### InBN2 (P-4m2): locating a target density as a function of biaxial strain in the (001) plane

The biaxial strain in the (001) plane required for the density of InBN2 (P-4m2) to reach 6.451 g/cm³, within a tolerance of 0.010 g/cm³, is located by a series of PBE+D3 runs in Quantum ESPRESSO 7.5. The accessible settings were limited to -3, -2, -1 and 0 %, and no intermediate values were considered.

The first run, at -2 %, gives 6.539 g/cm³. -1 % was tried next, because the value so far was too high and stretching a crystal usually lowers its density. It gave 6.450 g/cm³. The result falls within the tolerance, and the search was terminated at this point. Interpolation between the runs places a value of exactly 6.451 g/cm³ at about -1.01 %.